A search among films with (11-20) faces for a given surface energy

Among 14 films with (11-20) faces, one with a surface energy of 2.1 J/m², within 0.1 J/m², is sought. Calculations with PBEsol in VASP 6.6.1 are run one candidate at a time.

Earlier calculations report the mean nearest-neighbour distance for all candidates. The values are collected in the following table.

| candidate | crystal structure | film | mean nearest-neighbour distance (Å) |
|---|---|---|---|
| TiSiC2(11-20) | P3m1 | 9.7 Å | 1.88 |
| GaInAs2(11-20) | R3m | 6.2 Å | 2.49 |
| SnPb4TeS4(11-20) | R3m | 4.2 Å | 2.70 |
| LiSbTe2(11-20) | P-3m1 | 4.3 Å | 2.73 |
| ZrRuN2(11-20) | R-3m | 6.6 Å | 2.10 |
| Ga3Sb2As(11-20) | P3m1 | 4.2 Å | 2.51 |
| Hf2TiCN2(11-20) | P3m1 | 6.3 Å | 2.07 |
| Ga2PN(11-20) | P3m1 | 7.0 Å | 2.00 |
| HgS(11-20) | wurtzite | 4.2 Å | 2.43 |
| TaAlSiC(11-20) | R3m | 9.1 Å | 2.16 |
| In3Sb2As(11-20) | P3m1 | 4.5 Å | 2.69 |
| Zn3HgS4(11-20) | P3m1 | 5.8 Å | 2.29 |
| CoAg(11-20) | R-3m | 9.3 Å | 2.49 |
| AlTlAsP(11-20) | P3m1 | 8.2 Å | 2.44 |

Earlier results for films with (11-20) faces show a trend. Those with a larger mean nearest-neighbour distance mostly have a lower surface energy. We use this to guide the choice.

First, SnPb4TeS4(11-20) is calculated. The result is 0.2 J/m². The value falls short of the target. TaAlSiC(11-20), whose mean nearest-neighbour distance is smaller at 2.16 Å, is calculated next. It gives 2.1 J/m². This is the crystal we were looking for. No more candidates are needed.